**Finding the biaxial strain in the (0001) plane at which MoSnS4 (P-6m2) reaches a target density**

The question addressed here is the biaxial strain in the (0001) plane needed for the density of MoSnS4 (P-6m2) to reach 5.01 g/cm³ within 0.01 g/cm³. It is answered by LDA calculations run in CP2K. Calculations are available only at -0.75, 0, +0.75 and +1.5 %.

At 0 %, the starting point, the value is 5.06 g/cm³.

So far the value is too high. It is known that stretching a crystal usually lowers its density. The next run accordingly used +0.75 % and obtained 5.00 g/cm³.

This meets the target 5.01 g/cm³ within the tolerance, and no further run is needed.